# Searching among crystals of the Cu3Au type for a chosen density of states near the Fermi level

The target is a density of states near the Fermi level of 0.709 states/eV per atom, with a tolerance of 0.020 states/eV per atom, and the candidates are 14 crystals of the Cu3Au type. Their density of states near the Fermi level is calculated one by one with LDA in GPAW. The following table collects the mean nearest-neighbour distance of every candidate, taken from earlier calculations.

| candidate | mean nearest-neighbour distance (Å) |
|---|---|
| CrRh3 | 2.63 |
| Li3Sb | 2.89 |
| YAu3 | 3.00 |
| HfRh3 | 2.74 |
| InPt3 | 2.80 |
| Ni3Sn | 2.57 |
| InAg3 | 2.89 |
| BaIn3 | 3.42 |
| FeNi3 | 2.44 |
| HgSb3 | 3.29 |
| FePd3 | 2.68 |
| LuGa3 | 2.89 |
| FePt3 | 2.70 |
| PtMo3 | 2.75 |

Earlier results suggest a useful rule for crystals of the Cu3Au type: where the mean nearest-neighbour distance is larger, the density of states near the Fermi level is mostly lower. The search followed this rule in choosing candidates.

The search begins with HgSb3, for which the calculation gives 0.669 states/eV per atom.

This is too low, so a crystal with a smaller mean nearest-neighbour distance is tried next: YAu3, whose mean nearest-neighbour distance is 3.00 Å. It gives 0.533 states/eV per atom.

The result for YAu3 moved away from the target, contrary to the rule of thumb, which shows that the mean nearest-neighbour distance is not the only factor. The search nevertheless continues. Since the result lies below the target, the next candidate should have a smaller mean nearest-neighbour distance. This is PtMo3, with 2.75 Å, and its calculation gives 0.828 states/eV per atom.

This is too high, so a crystal with a larger mean nearest-neighbour distance is tried next: Li3Sb, whose mean nearest-neighbour distance is 2.89 Å. It gives 0.451 states/eV per atom.

A straight line through the last two results puts the target at a mean nearest-neighbour distance of about 2.79 Å. Of the remaining candidates, InPt3 comes nearest, with 2.80 Å, and it gives 0.719 states/eV per atom.

This crystal is therefore the one that was sought, found after five runs.